The question is at which share of As replaced by P the volume per atom of Ga3CuAs2Te2 (P-4m2) reaches 24.7 Å³, within 0.1 Å³. It is answered by PBEsol calculations in VASP. Runs may be carried out at 0, 25, 50, 75 and 100 %, and at no other settings.

First, 50 % is tried. This gives 24.0 Å³. The result is too low, and the direction cannot be told from a single run. At 75 %, 23.6 Å³ is then found. About 6 % is obtained as a linear estimate from the last two runs. 0 % is the nearest setting available, and 24.7 Å³ is found there. The target of 24.7 Å³ is reached within the tolerance. No further settings were tried.

The runs are summarised below in the order in which they were made.

| share replaced (%) | volume per atom (Å³) |
|---|---|
| 50 | 24.0 |
| 75 | 23.6 |
| 0 | 24.7 |